The share of Sn replaced by Ge is varied until the density of states near the Fermi level of Sn (Ia-3) equals 0.282 states/eV per atom to within 0.005 states/eV per atom. Each run is a calculation with PBE in Quantum ESPRESSO 7.5. The atomic positions and cell parameters were fixed at the result of a preceding relaxation with r2SCAN. Calculations are available only at the following settings: 0, 25, 50, 75 and 100 %.

The search begins at 50 %, where the result is 0.257 states/eV per atom. The value falls short of the target, but one run alone does not indicate the direction of change. A second calculation at 0 % gives 0.301 states/eV per atom.

On a linear estimate from the last two runs, the target lies near 22 %. The closest setting available is 25 %, and the result there is 0.282 states/eV per atom. The deviation from 0.282 states/eV per atom is within the tolerance. The search is therefore complete after three runs.